The uniaxial stress of Ga4Sb2AsP (Pm) is to be brought to -1.37 GPa, within 0.20 GPa, by choosing the strain along [100] under uniaxial stress. The calculations use VASP 6.6.1 with PBE. Calculations can be done at -2.4, -1.2, +1.2 and +2.4 % and at no other setting.

A first calculation at +2.4 % yields 1.61 GPa. It is known that more stretching needs more tensile stress. With the current value too high, the search continues at +1.2 %, which yields 0.79 GPa. A linear estimate from the last two runs puts the target at about -2.0 %. The nearest available setting, -2.4 %, gives -1.49 GPa. This is within the tolerance, and the search ends.